Sought here is the biaxial strain in the (001) plane that gives BaBiO3 (C2/m) a density of 7.82 g/cm³ within 0.01 g/cm³. The values come from r2SCAN in VASP 6.6.1. Runs are possible only at 0, +0.5, +1 and +1.5 %.

The search begins at 0 %, with a result of 7.88 g/cm³. The value so far is too high. Since stretching a crystal usually lowers its density, the next run moves to +1 %, which gives 7.79 g/cm³. Drawing a straight line through the last two points puts the target near +0.67 %, so +0.5 % comes next and gives 7.84 g/cm³. The search ends without a match. Results for +0.5 % and +1 %, which are neighbours among the available settings, lie on either side of 7.82 g/cm³, yet both fall outside the tolerance. The nearer one is +0.5 %, with 7.84 g/cm³. Linear interpolation puts the target at roughly +0.70 %.